Which of 12 films with (110) faces that contain iodine has an electron affinity of 1.561 eV, within 0.090 eV? We calculate the electron affinity for one candidate at a time, with PBEsol in Quantum ESPRESSO.

The table below shows the band gap for each candidate, taken from earlier calculations.

```
candidate         crystal structure                     film  band gap (eV)
Na3Li3I2Cl4(110)               P2/m                    6.9 Å            4.1
CsI(110)                  CsCl type                    9.6 Å            3.4
Cs5I2Cl3(110)                     –   14 Å, I at the surface            3.3
Rb2ICl(110)                  P4/mmm                   14.6 Å            3.5
In2Tl3I5(110)                     –  15 Å, In at the surface            0.9
NaI(110)                  rock salt                   11.3 Å            3.2
Rb2Tl3I5(110)                     –  15 Å, Rb at the surface            1.8
Cu5I2Cl3(110)                     –    9 Å, I at the surface            0.8
TlI(110)                          –  15 Å, Tl at the surface            1.5
K2Tl3I5(110)                      –   15 Å, K at the surface            1.8
Rb3I2Br(110)                 P4/mmm                   12.1 Å            3.3
Sn2IF3(110)                    Cmcm                    4.1 Å            2.8
```

The choice follows a trend from earlier results for films with (110) faces that contain iodine: a larger band gap mostly comes with a smaller electron affinity. We start with Cs5I2Cl3(110). The result is 1.730 eV. The result lies above the target. The next candidate needs a larger band gap. We take Rb2ICl(110) (3.5 eV) and get 1.615 eV. This is the crystal we are looking for, so the search ends.